Screening crystals with the rock-salt structure for a chosen value of mean nearest-neighbour distance

Using SevenNet-l3i5 in SevenNet, we calculate the mean nearest-neighbour distance of 8 crystals with the rock-salt structure one at a time until one reaches 2.364 Å, within 0.040 Å. The table below gives the mean atomic mass of each candidate, which is already known.

| candidate | mean atomic mass (u) |
|---|---|
| YP | 60 |
| BiTe | 168 |
| ZnTe | 96 |
| NaI | 75 |
| NaF | 21 |
| HoSb | 143 |
| TbAs | 117 |
| AlN | 20 |

Among crystals with the rock-salt structure, a higher mean atomic mass has mostly gone together with a larger mean nearest-neighbour distance in earlier results. This trend, which we apply only within crystals with the rock-salt structure, guides our choice.

Beginning with NaI, we find a mean nearest-neighbour distance of 3.267 Å. Since the result is above the target, we turn to a crystal with a lower mean atomic mass, namely AlN (20 u). It gives 2.032 Å. Taking the last two results as points on a straight line places the target at a mean atomic mass near 35 u. With 21 u, NaF is the nearest remaining candidate. It gives 2.349 Å. We have therefore found the crystal in question and can stop here.